## How I found the biaxial strain in the (0001) plane for a chosen volume per atom in LaNi2Si3 (P6/mmm)

I wanted to find the biaxial strain in the (0001) plane at which LaNi2Si3 (P6/mmm) has a volume per atom of 14.970 Å³, give or take 0.020 Å³, and used PET-OMAD-S in UPET to get there. The only settings I can do runs at are 0, +0.8, +1.6 and +2.4 %.

My first run was at 0 %, which gives 14.633 Å³.

The result so far is too low, and stretching a crystal usually gives it more volume. That points to +0.8 %, and the run there gave 14.799 Å³.

From a linear estimate on the last two runs, the target should be at about +1.62 %. I went with +1.6 %, the nearest option, and it gives 14.964 Å³.

Since this is within the tolerance, I ended the search here.